This section asks one question. What pressure gives C (diamond) a minimum direct gap of 5.679 eV, within 0.006 eV? Runs with PBEsol in Quantum ESPRESSO 7.5 settle it. We can compute results at 0, 5, 10, 15 and 20 GPa, and at no other setting.

A first run at 10 GPa gives 5.628 eV. This is too low. One run does not show which way to go. So a second run is made at 15 GPa. It gives 5.655 eV.

A straight line through the last two runs reaches the target at about 19.4 GPa. The nearest available setting is 20 GPa. It gives 5.682 eV. This meets the target of 5.679 eV within the tolerance. The search ends after three runs.